For Hf3SnO8 (P-43m), I'm looking for the pressure that gives a minimum direct gap of 4.24 eV ± 0.01 eV, using LDA in Quantum ESPRESSO 7.5. The runs are limited to the following settings: 0, 2.5, 5 and 10 GPa.

Starting at 0 GPa gives 4.09 eV. First run: an extreme setting, and the value is too low. There is nothing further out in that direction, so the search moves the other way. 5 GPa gives 4.17 eV. A straight line through the last two runs reaches the target at about 9.4 GPa. The nearest available setting is 10 GPa, which gives 4.24 eV. Good enough. The search ends here, after three runs in total.